Runs with PBE in ABINIT were used to locate the share of Nb replaced by V at which the lattice parameter c of NbB2 (P6/mmm) equals 3.2686 Å to within 0.0200 Å. Only 0, 33.3, 66.7 and 100 % are available as settings for the runs.

The first run, at 66.7 %, gives 3.1521 Å.

Too low, and one result says nothing about the direction. The next run, at 33.3 %, gives 3.2547 Å.

With this result inside the tolerance, the search is complete after two runs.